Let me now determine at which biaxial strain in the (001) plane the volume per atom of BaSrTi2O6 (Pmm2) equals 12.15 Å³ to within 0.02 Å³. I calculate it with PBEsol, running the unnamed code. I can only run the calculation at -2.4, -1.2, 0, +1.2 and +2.4 %, so I will restrict the search to these settings.

At 0 % I obtain 12.21 Å³. The current result is too high. I use the fact that stretching a crystal usually gives it more volume, so -1.2 % is the natural next step. It gives 12.11 Å³. I end the search without a match. Settings -1.2 % and 0 % bracket 12.15 Å³, yet both miss it by more than the tolerance. I report -1.2 %, the closer one, with 12.11 Å³, and note that linear interpolation puts the target near -0.7 %.